Adjusting the share of Si replaced by Ge to set the volume per atom of Pt2Si (I4/mmm)

This search aims to find the share of Si replaced by Ge at which Pt2Si (I4/mmm) attains a volume per atom of 15.331 Å³, to within 0.060 Å³, using r2SCAN+D3(BJ)-ATM calculations in the unnamed plane-wave code. Only the settings 0, 25, 50, 75 and 100 % were available for the calculations, and any answer must be drawn from them.

The first run, at 25 %, gives 15.633 Å³. This is too high, and a single run does not show which way to go, so a second run is made at 50 %. It gives 15.913 Å³. The previous step moved away from the target, so we turn to 0 %, on the opposite side, which yields 15.338 Å³. The result falls within the tolerance, which ends the search after three runs.